**Tuning the volume per atom of ZrN (rock salt) by biaxial strain in the (001) plane**

Aim: find the biaxial strain in the (001) plane at which ZrN (rock salt) has a volume per atom of 11.230 Å³ (tolerance 0.030 Å³). Method: PBEsol, run in Quantum ESPRESSO. Calculations are limited to the settings -3, -2, -1 and 0 %.

At 0 % the result is 11.787 Å³. -2 % next, because the value is too high and stretching a crystal usually gives it more volume. Result: 11.410 Å³. The last two runs, joined by a straight line, meet the target at roughly -3.0 %. Using -3 %, the nearest available, gives 11.222 Å³. That meets the target of 11.230 Å³ within tolerance. No further runs needed.